Exercise: which of 12 crystals with the rock-salt structure has a maximum zone-centre phonon frequency without LO shift of 62 cm⁻¹, within 10 cm⁻¹? The maximum zone-centre phonon frequency without LO shift is calculated with MACE-MPA-0 in MACE, one candidate at a time.

Start from bulk modulus, known for each candidate from earlier calculations.

\begin{tabular}{lr}
\hline
candidate & bulk modulus (GPa) \\
\hline
PbSe & 44 \\
NaCl & 21 \\
ThN & 170 \\
InTe & 36 \\
NbP & 138 \\
NbN & 335 \\
ThC & 138 \\
HfC & 288 \\
AlAs & 82 \\
HfN & 283 \\
ZrC & 277 \\
VC & 352 \\
\hline
\end{tabular}

Guide: in earlier results for crystals with the rock-salt structure, the maximum zone-centre phonon frequency without LO shift is mostly higher where the bulk modulus is higher.

The first candidate is ZrC, with a maximum zone-centre phonon frequency without LO shift of 359 cm⁻¹. To bring the value down, we choose a lower bulk modulus. InTe has 36 GPa and gives 67 cm⁻¹. Its value matches 62 cm⁻¹ within the tolerance, so this is the crystal looked for.